For VWMo2S8 (Imm2), we searched for the biaxial strain in the (010) plane yielding a volume per atom of 17.593 Å³ within 0.050 Å³, with each run calculated at the rev-vdW-DF2 level in VASP. Runs can be carried out only at -3.6, -2.4, -1.2 and 0 %, with no intermediate settings.

We began at −2.4 %, which yields 16.952 Å³. It is known that stretching a crystal usually gives it more volume. As the value reached so far is too low, the search moves to the side this points to, where 0 % gives 17.621 Å³. The result lies close enough to 17.593 Å³ to fall within the tolerance, and no further runs are needed. By interpolating between the calculated points, we estimate that exactly 17.593 Å³ is reached near −0.10 %.